# Locating the share of Nb replaced by Ta at which NbP (I4_1md) attains a prescribed lattice parameter b

For NbP (I4_1md), the aim is to find the share of Nb replaced by Ta at which the lattice parameter b comes to 4.721 Å within 0.001 Å. Calculations with PBE, carried out in the unnamed code, settle the matter. It should be kept in mind that the available settings are restricted to 0, 25, 50, 75 and 100 %, and no calculation can be performed between or beyond them.

We begin at 75 %, where the calculation gives 4.725 Å. The value so far lies above the target, but one run alone does not reveal the direction in which to move, so a second is made at 25 %, giving 4.732 Å.

Going the other way, since the last step led away from the target, we try 100 % and obtain 4.721 Å. The value is within the tolerance, so the search stops at this point.

The runs described above are collected in the following table in the order in which they were carried out.

```
share replaced (%)  b (Å)
75                  4.725
25                  4.732
100                 4.721
```